The task was to set the pressure so that ZnHgSe2 (P3m1) had a lattice parameter a of 4.184 Å, within 0.002 Å. Calculations with PBE in VASP answered it. We could run the calculations at 0, 0.5, 1 and 1.5 GPa and at no other settings.

At 0 GPa, the first run gave 4.230 Å. So far the result was too high. It is known that pressure usually shortens the lattice parameters. That pointed to 1 GPa as the next setting. The run gave 4.199 Å. The linear estimate from the last two runs was about 1.48 GPa. The nearest setting we could use was 1.5 GPa. There the value was 4.185 Å. That met the tolerance. The search was over after three runs.

The table shows each run in turn, from the first to the last.

```
pressure (GPa)	a (Å)
0	4.230
1	4.199
1.5	4.185
```